**The lattice parameter a of In2Se2S (P3m1) as a function of pressure: locating a target value**

At what pressure does the lattice parameter a of In2Se2S (P3m1) reach 3.88 Å, to within 0.01 Å? We answer this with PBE+D3(BJ) calculations in Quantum ESPRESSO 7.5. Since calculations could be done at 0, 1.5, 3 and 6 GPa only, the question must be answered among these values.

The first run, at 6 GPa, gives 3.82 Å. The value so far is too low. Since pressure usually shortens the lattice parameters, the next setting to try is 1.5 GPa, which gives 3.89 Å. The result is therefore acceptable and no further runs are needed.